How the pressure is chosen to give ScGe3H3O6 (R3m) a wanted minimum direct gap

For ScGe3H3O6 (R3m), a minimum direct gap of 2.375 eV is wanted, with a tolerance of 0.010 eV. The pressure is changed from run to run, and the minimum direct gap is calculated each time with BLYP in SIESTA. The crystal structures used here had been relaxed beforehand with a different method, r2SCAN. Calculations can be run only at the following settings: 0, 1.5, 3 and 6 GPa.

A value of 2.231 eV is found in the first run, which is made at 3 GPa.

So far the value is too low. One run is not enough to show which way to go, so the calculation is repeated at 0 GPa, giving 2.377 eV.

This is within the tolerance, so the search is complete.

If the runs are interpolated, exactly 2.375 eV would be reached at about 0.04 GPa.